How I found the pressure for a chosen minimum direct gap in AlB3N4 (P-6m2)

Here the goal is a minimum direct gap of 3.582 eV for AlB3N4 (P-6m2), to within 0.030 eV, by adjusting the pressure. I did the calculations with HSE06 in VASP. Before these calculations, the geometries had already been relaxed with r2SCAN+D3(BJ). The only settings I can do runs at are 0, 2, 4 and 6 GPa.

At 0 GPa the first calculation gives 3.840 eV. With the first run placed at one end of the range of settings and its result too high, all remaining candidates lie on a single side. Among them, 4 GPa comes next, and it gives 3.405 eV. The straight line through the last two results hits the target around 2.4 GPa. The closest setting is 2 GPa, and that gives 3.587 eV. That meets the target within the tolerance, after three runs.